The aim is to find which of 8 crystals of space group P4mm has a formation energy of -0.23 eV/atom, within 0.04 eV/atom, calculating one candidate at a time with LDA in VASP.

Earlier calculations already provide mean nearest-neighbour distance for all candidates, summarised in this table.

| candidate | mean nearest-neighbour distance (Å) |
|---|---|
| Al3NiRhRu | 2.5126 |
| Cr2Cu6BrClO8 | 1.8973 |
| Hf2Ge2SeS | 2.6478 |
| Cr2Ag6BrClO8 | 1.9962 |
| BaCaCl2F2 | 2.5921 |
| BaNbAg2Sb4 | 2.9032 |
| Cr2Au6BrClO8 | 2.0324 |
| Ti2TaAl10W3 | 2.7033 |

In earlier results for crystals of space group P4mm, mean nearest-neighbour distance and formation energy mostly rise together: a larger mean nearest-neighbour distance goes with a higher formation energy. This guides the choice.

Starting with Cr2Ag6BrClO8, the calculation gives -1.09 eV/atom.

Since the result is too low, BaCaCl2F2 is chosen next for its larger mean nearest-neighbour distance of 2.5921 Å, and it gives -3.47 eV/atom.

Against the rule of thumb, BaCaCl2F2 lands further from the target, which shows that mean nearest-neighbour distance alone does not decide. The search continues. Since the result is too low, BaNbAg2Sb4 is chosen next for its larger mean nearest-neighbour distance of 2.9032 Å, and it gives -0.23 eV/atom.

That matches -0.23 eV/atom closely enough, so the search stops after three runs.